The task is to find, among 12 crystals that contain zinc, a crystal whose effective electron mass is 0.176 mₑ. A deviation of 0.010 mₑ is allowed. The calculations use PBE+D3(BJ) in SIESTA 5.4.2, one crystal after another.

We already know the minimum direct gap of every candidate from earlier calculations. The values are as follows.

```
candidate,structure,minimum direct gap (eV)
ZnCd3Cl8,C2/m,3.80
Zn2SeS,P3m1,1.68
ZnSiN2,R3m,0.74
MgZnGe2O6,R3,2.75
Na2Zn2SeC,P4mm,0.87
ZnSiN2,R-3m,3.01
MgZnO2,P4/mmm,2.82
ZnGeN2,Pna2_1,1.85
CaZn6CdS8,P-42m,2.13
MgZn3Te2S2,P3m1,0.62
MgZn2O3,I-4m2,1.59
ZnF2,Pbcn,4.01
```

Earlier results for crystals that contain zinc show that those with a larger minimum direct gap mostly have a larger effective electron mass. We use this to choose the next candidate. For Zn2SeS, the first candidate, we get 0.149 mₑ. The value falls short of the target. Next is ZnGeN2, with a larger minimum direct gap, namely 1.85 eV. The calculation gives 0.175 mₑ. The search ends here, since this crystal is the one we looked for.